Target: a density of 5.87 g/cm³ for GeO2 (rutile), within 0.01 g/cm³. Calculations with PBE in the unnamed code search over biaxial strain in the (001) plane. The search is limited to runs at 0, +0.8, +1.6 and +2.4 %.

The first run, at 0 %, gives 5.94 g/cm³. It is known that stretching a crystal usually lowers its density. With the current value too high, the next setting is +1.6 %, giving 5.81 g/cm³.

On a straight line through the last two points, the target lies at about +0.86 %. A run at the nearest setting, +0.8 %, gives 5.87 g/cm³. The result lies within tolerance, and the search is complete after three runs.